Target: an electron affinity of 3.7 eV, within 0.1 eV, among 15 films with (11-20) faces. Calculations are PBEsol+D3 in GPAW 26.7.0, one candidate per run. I used structures relaxed beforehand with PBE. I collected the band gap of the candidates from earlier calculations:

```
candidate            crystal structure                     film  band gap (eV)
Ca2HN(11-20)                     P-3m1                    5.3 Å           0.80
GaInAs2(11-20)                     R3m                   10.6 Å           0.70
GaInSbAs(11-20)                    R3m                    4.4 Å           1.34
AlIn2AsP2(11-20)                  P3m1                    8.3 Å           1.39
Al5Ga5As6P4(11-20)                   –   10 Å, P at the surface           0.79
Ga2PN(11-20)                      P3m1                    7.1 Å           1.03
AlGaInAs3(11-20)                  P3m1                    6.2 Å           0.41
GaAlAs2(11-20)                       –  10 Å, As at the surface           0.78
InCuO2(11-20)                     R-3m                   10.1 Å           0.20
CdHgSeS(11-20)                     R3m                    8.6 Å           1.00
MgZnCdTe3(11-20)                  P3m1                    6.8 Å           1.82
Al2PN(11-20)                      P3m1                    8.7 Å           1.03
LiO(11-20)                    P6_3/mmc                    7.9 Å           1.83
Ga2AsN(11-20)                      R3m                    5.4 Å           0.31
Al5Ga5Sb4As6(11-20)                  –  10 Å, Sb at the surface           0.34
```

Previous results for films with (11-20) faces link a larger band gap with a smaller electron affinity in most cases, and I choose the next candidate with that in mind.

Starting with GaInAs2(11-20), I get an electron affinity of 4.2 eV.

To bring the value down I chose CdHgSeS(11-20), whose band gap of 1.00 eV is larger. Its result is 4.7 eV.

I expected CdHgSeS(11-20) to come closer, but it moved away. The band gap does not tell the whole story. To bring the value down I chose MgZnCdTe3(11-20), whose band gap of 1.82 eV is larger. Its result is 3.6 eV.

That matches 3.7 eV within tolerance, so I have my crystal.